Calculations with PBEsol in Quantum ESPRESSO are used to determine the biaxial strain in the (001) plane at which Ba2AgSb (Heusler) reaches a maximum zone-centre phonon frequency without LO shift of 97.09 cm⁻¹, allowing a deviation of 1.00 cm⁻¹. Calculations are available only at -1.5, 0, +1.5 and +3 %, so the answer can be given only in terms of these settings.

The first setting tried is 0 %, which gives 94.33 cm⁻¹.

With the value too low and only one point available, it is unclear which way the setting should move, so a further run is made at -1.5 %, where the result is 99.67 cm⁻¹. The search ends without a setting that meets the tolerance. The target of 97.09 cm⁻¹ lies between the results at the neighbouring settings -1.5 % and 0 %, yet neither comes close enough, the nearer being -1.5 % with 99.67 cm⁻¹. A straight line between the two results would reach the target at about -0.8 %.